## Reaching a target lattice parameter c in ZnCo2Si (P4/mmm) by varying the share of Zn replaced by Cd

Goal: a lattice parameter c of 5.92 Å for ZnCo2Si (P4/mmm), within 0.03 Å, by choosing the share of Zn replaced by Cd. Method: r2SCAN, run in VASP. Runs are available only at 0, 33.3, 66.7 and 100 %.

The starting point is 66.7 %. There the value is 6.45 Å. We are above the target. To learn the direction, a second run is needed. At 0 % it gives 5.92 Å. That result is close enough to the target of 5.92 Å. The search stops here.